The target is a band gap of 0.867 eV, within 0.050 eV. There are 12 crystals of space group Pmn2_1 to choose from. Candidates are calculated one by one, using LDA in VASP. Each candidate's mean nearest-neighbour distance comes from an earlier calculation. The table gathers these values.

| candidate | mean nearest-neighbour distance (Å) |
|---|---|
| InAlN2 | 1.9354 |
| GaInSb2 | 2.6642 |
| WSnO5 | 1.8779 |
| SiGeO4 | 1.8034 |
| ZrWO5 | 1.8885 |
| IrSbS | 2.4404 |
| NbVO4 | 1.9270 |
| GaInAs2 | 2.4721 |
| NiIrSiGe | 2.3707 |
| GaInN2 | 1.9737 |
| GaInP2 | 2.3792 |
| AlNi2Sb | 2.4322 |

Earlier results cover crystals of space group Pmn2_1. In them, the band gap is mostly smaller where the mean nearest-neighbour distance is larger. This helps decide which candidate to try.

The search begins with GaInSb2. The band gap is 0.000 eV. The value falls short. So the search moves to a smaller mean nearest-neighbour distance. Next is GaInP2, with 2.3792 Å. It yields 0.902 eV. The value lies within the tolerance. The crystal we wanted has been found.